This entry searches 10 crystals that contain carbon for a formation energy of -1.7266 eV/atom, allowing a deviation of 0.0600 eV/atom. Each candidate is calculated separately with LDA in VASP. For each of the candidates, the volume per atom is already known from previous calculations and is shown below.

```json
[
  {"candidate": "Nb4Mo2C3N3 (P3m1)", "volume per atom (Å³)": 10.38},
  {"candidate": "TaNbMo2C2 (P3m1)", "volume per atom (Å³)": 12.79},
  {"candidate": "LaNdB8C4 (I4/mmm)", "volume per atom (Å³)": 8.99},
  {"candidate": "FeCoC2O6 (R-3)", "volume per atom (Å³)": 8.76},
  {"candidate": "Si3GeSnC3 (P3m1)", "volume per atom (Å³)": 13.71},
  {"candidate": "V6CN2 (P312)", "volume per atom (Å³)": 10.13},
  {"candidate": "Ti3Mo3C5 (Cm)", "volume per atom (Å³)": 10.65},
  {"candidate": "TaNbCN (Pmm2)", "volume per atom (Å³)": 10.90},
  {"candidate": "TiSi4C5 (R3m)", "volume per atom (Å³)": 10.67},
  {"candidate": "Si2SnCO8 (Pmmm)", "volume per atom (Å³)": 8.61}
]
```

The choice follows a trend seen in earlier results for crystals that contain carbon, in which a larger volume per atom mostly goes with a higher formation energy.

1. Starting with TaNbCN, one obtains a formation energy of -0.8883 eV/atom.
2. Being too high, this result points to a crystal with a smaller volume per atom. The choice falls on Si2SnCO8 (8.61 Å³), which yields -1.6881 eV/atom.

Since this result is within the tolerance, the crystal in question is the one looked for.